# Crystals that contain silver: screening by formation energy

Target: a formation energy of -2.2813 eV/atom ± 0.0900 eV/atom, sought among 10 crystals that contain silver. Each candidate is a separate SevenNet-0 calculation in SevenNet. For each candidate, the mean nearest-neighbour distance is already known from earlier calculations and is given here.

```
candidate             mean nearest-neighbour distance (Å)
Ga2Cd4AgAuO8 (C2)                                  2.0200
In2Ag (R3m)                                        2.9526
TiAg3 (Cu3Au type)                                 2.9224
Mg2CuAgAs2 (P-4m2)                                 2.7043
NiAg2Sn (Heusler)                                  2.8258
CoNiCu4Ag2 (P4/nmm)                                2.6096
In4Co6AgPd (Pmm2)                                  2.5524
SrAgOF (P4/nmm)                                    2.4954
LiTaNbAgO6 (R3)                                    1.9969
LiAgO (half-Heusler)                               2.3512
```

Earlier results for crystals that contain silver show that those with a larger mean nearest-neighbour distance mostly have a higher formation energy, and this guided the choice of candidates.

First candidate: SrAgOF, -1.9899 eV/atom.

With the result too high, the next choice is LiAgO, which has a smaller mean nearest-neighbour distance (2.3512 Å). The calculation gives -0.6641 eV/atom.

LiAgO did not follow the expected tendency and moved away from the target, so mean nearest-neighbour distance is only a partial guide. Further candidates follow. As the result exceeds the target, the next candidate has a smaller mean nearest-neighbour distance. LiTaNbAgO6 (1.9969 Å) yields -2.2500 eV/atom.

The search ends with this crystal, whose result is within the tolerance.